Among 10 films with (010) faces, we seek a surface energy of 2.85 J/m², allowing a deviation of 0.08 J/m². Calculations with PET-OMat-S in UPET proceed one candidate at a time.

Previous calculations provide the mean nearest-neighbour distance of all candidates, and the following table summarizes them.

```
candidate,crystal structure,film,mean nearest-neighbour distance (Å)
VW2CN2(010),Amm2,8.5 Å,2.090
NbMo(010),Cmmm,11.4 Å,2.740
VCr3B3C(010),Amm2,5.9 Å,1.902
ZrHf2TiN4(010),C2/m,4.7 Å,2.092
HfTiGe2(010),Amm2,3.8 Å,2.671
Al2GaInSb4(010),Cm,11.0 Å,2.704
Ga3AsP2(010),Imm2,11.8 Å,2.386
Nb2Cr2CN(010),P2_1/m,4.6 Å,1.999
TiMo2(010),Fmmm,11.4 Å,2.692
TaW3Mo(010),Fmm2,4.5 Å,2.604
```

The choice of the next candidate follows a trend seen in earlier results for films with (010) faces: a larger mean nearest-neighbour distance mostly comes with a lower surface energy.

The first candidate is TiMo2(010), and its surface energy comes out as 2.36 J/m². Since the result falls short of the target, the next candidate has a smaller mean nearest-neighbour distance. We take TaW3Mo(010) (2.604 Å) and find 2.83 J/m². This is the crystal the search looks for, and the search ends after two runs.